**Finding the biaxial strain in the (100) plane that gives Al5Ga3As5N3 (Cm) the wanted volume per atom**

For Al5Ga3As5N3 (Cm), we search for the biaxial strain in the (100) plane that gives a volume per atom of 19.37 Å³, within 0.02 Å³. Each run uses PET-OMat-S in UPET. We pick the answer from 0, +0.5, +1 and +1.5 %, because those are the only settings we can run.

The first run, at 0 %, gives 19.00 Å³. The current value is too low. Physics tells us that stretching a crystal usually gives it more volume. On that basis we pick +0.5 % next and get 19.13 Å³. The linear estimate from the last two runs points to about +1.42 %, so we run the nearest setting, +1.5 %, and get 19.38 Å³. With this result inside the tolerance, the search is complete.